### Which of the crystals that contain aluminium has the wanted effective hole mass

Which of 12 crystals that contain aluminium has an effective hole mass of 1.719 mₑ, within 0.060 mₑ? The effective hole mass is calculated with LDA in VASP, one candidate at a time. From earlier calculations we know the band gap of each candidate. These values are collected below.

| candidate | band gap (eV) |
|---|---|
| AlGaInAs3 (Cm) | 0.6 |
| Al2CS (R3m) | 0.7 |
| Al3In2As5 (R3m) | 0.6 |
| ScAl2InAs4 (P3m1) | 0.5 |
| YAlN2 (P3m1) | 1.9 |
| AlBN2 (R-3m) | 2.9 |
| AlCdS2Cl (P2/m) | 1.2 |
| GaAl3As4 (P-43m) | 1.1 |
| LaYAl2O6 (P-3m1) | 3.6 |
| AlB3P4 (P-43m) | 0.8 |
| Al2CS (P3m1) | 1.6 |
| AlInP2 (Pmc2_1) | 1.4 |

Earlier results for crystals that contain aluminium show that those with a larger band gap mostly have a larger effective hole mass. This guides the choice.

1. The search starts with Al2CS (P3m1), which gives 0.551 mₑ.
2. Since the value is too low, we choose LaYAl2O6, whose band gap is larger, at 3.6 eV. Its result is 1.696 mₑ.

No further crystals need to be checked, since this one is within the tolerance of the target.